**Mean nearest-neighbour distance of Rh3Ru7 (P-6m2) as a function of shear strain between [1-100] and [0001]**

The question is which shear strain between [1-100] and [0001] brings the mean nearest-neighbour distance of Rh3Ru7 (P-6m2) to 2.6458 Å, within 0.0020 Å. It is answered with CHGNet 0.3.0 in the chgnet package. Values are available at 0, +1.5, +3 and +4.5 %. Other settings have no entries.

The search begins at 0 %, with a result of 2.6646 Å. The first run used a setting at one end of the range. Its result was too high. Only settings on one side are left. The next run uses +3 % and gives 2.6317 Å. A linear estimate from the last two runs gives about +1.7 %. We run at the nearest setting, +1.5 %, and get 2.6468 Å. This is close enough to 2.6458 Å. The search is complete.